The target is a formation energy of -0.43 eV/atom, within 0.10 eV/atom, among 12 crystals of space group P222_1. Each candidate is calculated in turn with r2SCAN, using VASP.

Known values of the mean nearest-neighbour distance from earlier calculations are collected for all candidates here.

| candidate | mean nearest-neighbour distance (Å) |
|---|---|
| TiSnS4 | 2.3190 |
| Ga2AgAuS4 | 2.3252 |
| AlInAg2Te4 | 2.7199 |
| AlGa2InSb4 | 2.8417 |
| Mg4HfTiS8 | 2.4423 |
| Sc2CuAgS4 | 2.4021 |
| AlGaAg2S4 | 2.3392 |
| Li2ScInS4 | 2.4495 |
| Mg4HfTiO8 | 1.9748 |
| CdHgAs4 | 2.5387 |
| Mg4HfTiSe8 | 2.5682 |
| HfSi2GeO8 | 1.8074 |

For crystals of space group P222_1, earlier results show that the formation energy is mostly higher where the mean nearest-neighbour distance is larger. This rule guides which candidate comes next.

1. A first calculation, for Sc2CuAgS4, yields -1.32 eV/atom.
2. Since the result falls short of the target, AlInAg2Te4 follows, its mean nearest-neighbour distance being larger at 2.7199 Å. The result is -0.41 eV/atom.

The search ends here, since this crystal meets the target of -0.43 eV/atom.